At which isotropic strain does the pressure of MgB2 (P6/mmm) come to 35 GPa, within 3 GPa? We answer this with calculations using r2SCAN in the unnamed plane-wave code. The settings available for the runs were -5.37, -1.45, +1.84 and +4.79 %, and no others.

We start at +1.84 %, which gives -8 GPa. The value so far is too low. Since compressing the lattice raises the pressure, the next setting should lie on the side that corrects this, so we try -5.37 %, which gives 35 GPa. That is close enough to the target of 35 GPa, and the search stops after two runs.